### Search over pressure for a target density in AlCo (CsCl type)

Calculations with EAM in LAMMPS serve to locate the pressure at which AlCo (CsCl type) reaches a density of 6.984 g/cm³, within 0.020 g/cm³. Only the settings 0, 3, 6 and 12 GPa were available for the runs.

The first run, at 3 GPa, gives 6.644 g/cm³. It is known that pressure raises the density. With the current value too low, this points to 6 GPa, and the result there is 6.759 g/cm³. Linear estimation from the last two runs gives about 11.9 GPa. At 12 GPa, the closest setting available, the result is 6.971 g/cm³. This is within the tolerance, and the search ends after three runs.